Among 12 crystals that contain tin, one with a band gap of 3.4 eV, within 0.1 eV, is sought. Candidates are calculated one at a time with r2SCAN in VASP.

Earlier calculations give the volume per atom of each candidate, as listed in the table below.

```
candidate,structure,volume per atom (Å³)
Si5GeSn2,Cmm2,23.71
SnPb5TeSe5,P3m1,29.96
CdSnTeSe,Ima2,29.34
Cu3Pd3Sn2,R-3m,15.07
SnPbTeSe,Pc,32.62
GeSn3Pb4,Cm,36.87
Sn4SeSO6,R3m,16.83
MgGe2SnO7,C2,12.22
Ga8GeSnO16,P-1,11.29
NaYSn2O6,P4/mmm,12.84
Zn2Cu4GeSnSe8,C2,22.46
In2CoAu4Sn,Pmm2,19.74
```

The choice is guided by earlier results for crystals that contain tin, in which the band gap is mostly smaller where the volume per atom is larger.

The calculation for Zn2Cu4GeSnSe8, taken first, yields 0.2 eV.

Since the result is too low, MgGe2SnO7 is taken next, with its smaller volume per atom of 12.22 Å³. It gives 3.4 eV.

The crystal sought is thus found, its value meeting the target of 3.4 eV within the tolerance.